The task for GeO2 (rutile) is to find the biaxial strain in the (001) plane that brings its maximum zone-centre phonon frequency without LO shift to 807.37 cm⁻¹, within 2.00 cm⁻¹, using PBEsol calculations in the unnamed code. Of all possible settings, only -1, -0.5, 0, +0.5 and +1 % can be used in a run.

At 0 %, the first calculation returns 816.83 cm⁻¹.

That is too high, and one run does not show which way to move, so a second run goes at -0.5 %. It gives 826.11 cm⁻¹.

Drawing a straight line through the two latest results puts the target at about +0.51 %, so +0.5 % is used as the nearest available setting. Result: 807.78 cm⁻¹.

That is within tolerance, so the search stops here.

The table below collects every run so far, in order of execution.

| strain (%) | max. phonon at Γ, no LO shift (cm⁻¹) |
|---|---|
| 0 | 816.83 |
| -0.5 | 826.11 |
| 0.5 | 807.78 |